**Finding the biaxial strain in the (001) plane at which In2AsN (P-4m2) reaches a target mean nearest-neighbour distance**

At which biaxial strain in the (001) plane does the mean nearest-neighbour distance of In2AsN (P-4m2) reach 2.3079 Å, within 0.0009 Å? We answer this with r2SCAN+rVV10 calculations in VASP 6.6.1. Only a fixed set of settings can be used. These are -3, -2, -1 and 0 %.

Our first calculation is at 0 %. It yields 2.3265 Å. From physics we know that stretching a crystal usually moves its atoms apart. The current value is too high, so we move to -1 %. The result is 2.3200 Å.

The linear estimate from the last two runs is about -2.9 %. The closest setting we can use is -3 %. There the result is 2.3076 Å. It is within the tolerance. So three runs were enough to reach the target.